Looking through crystals that contain sulfur for a given density

Among 15 crystals that contain sulfur, one is sought whose density is 5.0 g/cm³ within 0.2 g/cm³. Calculations with SevenNet-0 in SevenNet are run on one candidate after another. For guidance, here is the known mean atomic mass of each candidate.

| candidate | structure | mean atomic mass (u) |
|---|---|---|
| Mg5HgSe2S4 | P3m1 | 51 |
| MgS | P6_3mc | 28 |
| YAlS3 | Imma | 42 |
| In2Ag2SeS3 | C2 | 78 |
| Mg2SeSO8 | Amm2 | 24 |
| PbSnS2 | R-3m | 98 |
| Ag4GeCS6 | Cm | 59 |
| Zn2SeS | P6_3mc | 60 |
| Hg2Pb2Te2SeS | Pmm2 | 148 |
| Zn4TeSe2S | I-42m | 72 |
| BeGa2P2S | P-6m2 | 40 |
| FeAg2SnS4 | Fmm2 | 65 |
| PtSnS4 | Imma | 74 |
| MnS2 | Pa-3 | 40 |
| Na2SO | P31m | 24 |

Earlier results for crystals that contain sulfur show that those with a higher mean atomic mass mostly have a higher density. We use this to choose the next candidate.

The first candidate is PbSnS2. Its density comes out at 6.2 g/cm³.

Since the result is too high, we turn to FeAg2SnS4, which has a lower mean atomic mass (65 u). It gives 4.7 g/cm³.

The linear estimate is a mean atomic mass of about 72 u. Zn4TeSe2S, whose mean atomic mass is 72 u, comes nearest and gives 5.0 g/cm³.

This is the crystal we were looking for, so the search stops here.